Which pressure yields a density of 8.021 g/cm³ (within 0.040 g/cm³) for LiBi (P4/mmm)? We answer with PBEsol calculations in VASP 6.6.1. Only 0, 1, 2 and 4 GPa are available as settings for the runs.

A first run at 4 GPa returns 8.523 g/cm³. We know that pressure raises the density. With the current value too high, this points to 1 GPa, which yields 8.003 g/cm³. We accept this result, since it falls within the tolerance around the target 8.021 g/cm³. The search ends after two runs.